We looked for a crystal with a density of 5.305 g/cm³, within 0.300 g/cm³, among 14 crystals of three elements. Each candidate was calculated in turn with SevenNet-l3i5 in SevenNet 0.13.0.

Already known for all candidates was the mean atomic mass, as shown in the following table.

```
candidate,mean atomic mass (u)
Ca4ZnO5 (R-3m),31
Ru2SiP (Pmc2_1),65
Ca3CdF8 (Cmmm),32
SrHgF3 (R3c),69
FeNiB2 (Imma),34
Zr3HfN4 (Pm-3m),64
Pb2TeSe (P4/mmm),155
PdPt3Ge4 (Pm),123
Ge3SnO8 (P2),39
CaCu2Ge2 (I4/mmm),62
Cu2BrN (P-4m2),55
Hf4Ni3P8 (P-4m2),76
MgZn2O3 (P-3m1),34
CuAg2Mo2 (I4mm),94
```

The selection was guided by earlier results for crystals of three elements, in which the density was mostly higher where the mean atomic mass was higher.

1. For CaCu2Ge2, the first candidate, the density was 5.871 g/cm³.
2. As the value was above the target, Cu2BrN was calculated next, having a lower mean atomic mass, 55 u. It gave 5.439 g/cm³.

This crystal was therefore the one sought, and the search ended after two runs.